The aim is to find, among 11 crystals of four elements, a crystal whose elastic constant C11 is 310.98 GPa within 10.00 GPa. We calculate one candidate after another, using PBEsol in the unnamed code.

Before starting, we gather the volumes per atom of the candidates from earlier calculations, as shown in the table below.

| candidate | structure | volume per atom (Å³) |
|---|---|---|
| Cd5TeSeS3 | R3m | 27.10 |
| Cd4Hg2SeS5 | P3m1 | 25.46 |
| In4CdSb4S | R3m | 32.76 |
| ZrTiZn2O6 | R3 | 10.85 |
| Hf4PdPt3Ge4 | P-43m | 18.91 |
| Sc2FeCoO6 | R3 | 10.27 |
| Lu2AlGaO6 | R3 | 11.25 |
| Ti4InGeC2 | P-6m2 | 13.84 |
| Li2AgHF2 | P-3m1 | 9.97 |
| ZrHfNb2N4 | P-6m2 | 10.98 |
| ZrHfCO | P3m1 | 12.12 |

Among crystals of four elements, a larger volume per atom has mostly gone together with a lower elastic constant C11 in earlier results. This helps us decide which candidate to try. Our first choice is Cd5TeSeS3. Its elastic constant C11 is 75.68 GPa. The value is too low. ZrHfCO has a smaller volume per atom, namely 12.12 Å³, so it comes next, giving 440.31 GPa. A straight line through the last two results puts the target at a volume per atom of about 17.43 Å³. Of the candidates left, Hf4PdPt3Ge4 comes nearest (18.91 Å³), and it gives 218.57 GPa. A linear estimate from the last two results places the target near a volume per atom of 16.08 Å³. The closest remaining candidate is Ti4InGeC2, at 13.84 Å³, which gives 306.75 GPa. The value agrees with the target within the tolerance, and the search is complete after four runs.